## Screening crystals that contain sulfur for a chosen density of states near the Fermi level

Our goal is to find, among 10 crystals that contain sulfur, a crystal with a density of states near the Fermi level of 0.78 states/eV per atom, to within 0.02 states/eV per atom. The density of states near the Fermi level is calculated with PBEsol in GPAW, one candidate at a time. Here is the mean nearest-neighbour distance for each candidate, known from earlier calculations:

\begin{tabular}{lrr}
\hline
candidate & structure & mean nearest-neighbour distance (Å) \\
\hline
In2TeS & P4/mmm & 2.94 \\
CuS & zinc blende & 2.23 \\
ZnCuTeS & R3m & 2.32 \\
Cu4TeSeS2 & P-6m2 & 2.49 \\
Ba2NiWS6 & Fm-3m & 2.53 \\
Co3GeSnS2 & R-3m & 2.27 \\
CsAlTeS & Pmm2 & 2.65 \\
In2GeTe2S2 & I-4m2 & 2.66 \\
TiPbS3 & cubic perovskite & 2.55 \\
KAlTeS & Pmm2 & 2.57 \\
\hline
\end{tabular}

Earlier results for crystals that contain sulfur show that those with a larger mean nearest-neighbour distance mostly have a lower density of states near the Fermi level, and we use this to guide the choice. Our first choice is TiPbS3, and we get 0.32 states/eV per atom. With the value below the target, CuS is tried next for its smaller mean nearest-neighbour distance of 2.23 Å. The result is 0.79 states/eV per atom. This is the one, so we stop the search here.